Which of 11 crystals that contain lithium has a maximum zone-centre phonon frequency without LO shift of 916.79 cm⁻¹, within 30.00 cm⁻¹? We calculate the maximum zone-centre phonon frequency without LO shift candidate by candidate with PBEsol in VASP 6.6.1.

Each candidate comes with a known mean atomic mass, as listed here:

| candidate | mean atomic mass (u) |
|---|---|
| BaLiBi (P-6m2) | 117.75 |
| Li3Sb (Fm-3m) | 35.65 |
| NaLiTa2O6 (Amm2) | 48.78 |
| LiAlC (half-Heusler) | 15.31 |
| Li2InPd (F-43m) | 58.78 |
| LiLa2TaO6 (P2_1/c) | 56.17 |
| LiGePO4 (I-4) | 24.93 |
| Li2TiO3 (Immm) | 18.29 |
| NaLi2H3 (P-3m1) | 6.65 |
| Cs2LiGaCl6 (Fm-3m) | 55.52 |
| NaLiS (P6_3/mmc) | 20.66 |

Among crystals that contain lithium, a higher mean atomic mass has mostly gone together with a lower maximum zone-centre phonon frequency without LO shift in earlier results, and the search makes use of this.

We begin with BaLiBi and find 333.99 cm⁻¹. Since the result is too low, we go to a lower mean atomic mass: NaLiTa2O6, at 48.78 u, gives 906.45 cm⁻¹. The value meets the target of 916.79 cm⁻¹ within the tolerance, so this crystal is the one we want.